## Crystals that contain yttrium: selection by Young's modulus

Question: which of 14 crystals that contain yttrium has a Young's modulus of 114.54 GPa, within 9.00 GPa? The Young's modulus is calculated with PBE in the unnamed plane-wave code, one candidate at a time. Earlier calculations give the following values of the mean nearest-neighbour distance for the candidates.

```
candidate                 mean nearest-neighbour distance (Å)
YScGe (I4/mmm)                                          2.953
LaY3O6 (Pm)                                             2.280
YSc3Cu4 (Im-3m)                                         2.873
Y2Sc3InN6 (C2/m)                                        2.279
YCoO3 (cubic perovskite)                                2.022
Y2O3 (P2_1/m)                                           2.262
YSc2N3 (C2/m)                                           2.287
YAlIn2N4 (I4/mmm)                                       2.162
Y2Si3N4O3 (P-42_1m)                                     1.804
YScCu2 (P4/mmm)                                         2.923
Y2GeSnO7 (Cm)                                           1.923
YSc2N3 (Immm)                                           2.276
YRh (CsCl type)                                         2.972
LiY6Al (P-6m2)                                          3.326
```

The selection uses a trend seen in earlier results for crystals that contain yttrium: a larger mean nearest-neighbour distance mostly comes with a lower Young's modulus. The search begins with LaY3O6, for which the calculated Young's modulus is 102.51 GPa. Too low. Moving to a smaller mean nearest-neighbour distance, Y2O3 (2.262 Å) is calculated next and gives 107.07 GPa. This is within the tolerance of the target, so this crystal is the one sought.